The aim is to identify, among 10 crystals that contain lead, a crystal with a linear thermal expansion coefficient at 300 K of 15.2 ×10⁻⁶/K within 0.3 ×10⁻⁶/K, calculating the linear thermal expansion coefficient at 300 K of one candidate after another with PET-OMAD-S in UPET. Earlier calculations give the bulk modulus of each candidate, as listed in the table below.

| candidate | bulk modulus (GPa) |
|---|---|
| WPbO4 (I4_1/a) | 70.0 |
| CaPbSe2 (P4/mmm) | 47.8 |
| Si3Pb (Fmm2) | 58.6 |
| SrMo2PbO8 (I-4) | 69.3 |
| Ca3PbTe4 (Pm-3m) | 39.9 |
| SrW2PbO8 (I-4) | 70.2 |
| Sc3PbB (Pm-3m) | 79.9 |
| MgPb2Se3 (P-3m1) | 50.3 |
| CaPbS2 (P4/mmm) | 56.5 |
| SnPb2S3 (P-3m1) | 52.9 |

The choice is guided by earlier results for crystals that contain lead, in which the linear thermal expansion coefficient at 300 K mostly falls as the bulk modulus rises.

Starting with SrMo2PbO8, the calculation gives 14.0 ×10⁻⁶/K. The value is too low, which points to a lower bulk modulus. The next choice, Si3Pb at 58.6 GPa, yields 0.7 ×10⁻⁶/K. Contrary to the rule of thumb, Si3Pb took the result further from the target, which shows that the bulk modulus does not decide the matter alone. The search goes on. To bring the result up, a crystal with a lower bulk modulus is needed, and CaPbSe2, with a bulk modulus of 47.8 GPa, gives 18.8 ×10⁻⁶/K. A linear estimate through the previous two points places the target at a bulk modulus near 49.9 GPa. Of the untried candidates, MgPb2Se3 with 50.3 GPa lies closest and comes out at 15.4 ×10⁻⁶/K. The value is close enough to the target of 15.2 ×10⁻⁶/K, so the search ends with this crystal.